## Finding the biaxial strain in the (100) plane at which MgScGaSnN4 (Pm) reaches a target mean nearest-neighbour distance

The goal is a mean nearest-neighbour distance of 2.0697 Å for MgScGaSnN4 (Pm), within 0.0010 Å, by adjusting the biaxial strain in the (100) plane. The runs below were done with PW91 in SIESTA. Runs can be set up at 0, +1.2, +2.4 and +3.6 %, but not at any setting other than these.

At 0 % the result is 2.0478 Å.

Here it helps to recall that stretching a crystal usually moves its atoms apart. The value is currently too low, so the next run uses +2.4 % and gives 2.0623 Å.

Drawing a straight line through the last two points puts the target near +3.6 %. I used +3.6 %, the closest available setting, and got 2.0696 Å.

That is within tolerance of the target, so the search stops here.